### Finding the biaxial strain in the (0001) plane that gives TiNbAlC (P-6m2) the wanted mean nearest-neighbour distance

Problem: at which biaxial strain in the (0001) plane does the mean nearest-neighbour distance of TiNbAlC (P-6m2) reach 2.3120 Å, to within 0.0010 Å? We answer this with PBEsol calculations in GPAW. Keep in mind that calculations are available only at -0.8, 0, +0.8 and +1.6 %, so the answer has to be one of these settings.

Starting at 0 %, we find 2.3036 Å.

So far the result is too low. Recall that stretching a crystal usually moves its atoms apart. Following that, we try +0.8 % next and obtain 2.3097 Å.

Since the last step helped but did not reach the target, we push on to +1.6 % and get 2.3155 Å.

Between +0.8 % and +1.6 % there is no further setting to try, and neither of them is within the tolerance of the target, which lies between their results. The best we can report is +0.8 %, giving 2.3097 Å. If we draw a straight line between the two results, it crosses 2.3120 Å near +1.12 %.